## Target strain normal to the plane for Cu2HgGeS4 (I-42m): search over biaxial strain in the (100) plane

For Cu2HgGeS4 (I-42m), the biaxial strain in the (100) plane is varied until the strain normal to the plane comes to 2.6 % within 0.3 %. Runs use the unnamed code with PBEsol. The available settings are -2, -1, +1 and +2 %. Runs at other settings are not possible.

At −1 %, the first calculation gives 1.3 %. The value is too low, and a crystal that is stretched in a plane usually gets thinner across it. The next setting is therefore −2 %, with a result of 2.6 %. This meets the target 2.6 % within the tolerance. The search ends here, after two runs.